## Drude plasma energy among elemental crystals

We looked for a crystal among 8 elemental crystals whose Drude plasma energy is 8.11 eV, with a tolerance of 0.20 eV. Each candidate was calculated in turn with optB88-vdW in VASP. Here are the Fermi velocities of all the candidates, as found in earlier calculations.

```
candidate    mean Fermi velocity (×10⁵ m/s)
Hf (fcc)                               4.70
Ti (P6/mmm)                            2.23
Tc (hcp)                               5.21
Li (bcc)                               8.34
Ta (bcc)                               5.88
Ca (fcc)                               3.33
Zr (fcc)                               4.94
Os (hcp)                               7.54
```

Among elemental crystals, earlier results show that a higher Drude plasma energy is mostly found where the Fermi velocity is higher. This guided our choice.

1. For Zr, our first candidate, we get a Drude plasma energy of 6.72 eV.
2. That falls short of the target. Moving to a higher Fermi velocity, we tried Tc at 5.21 ×10⁵ m/s, which gives 8.15 eV.

This matches 8.11 eV within the tolerance, so the search is over.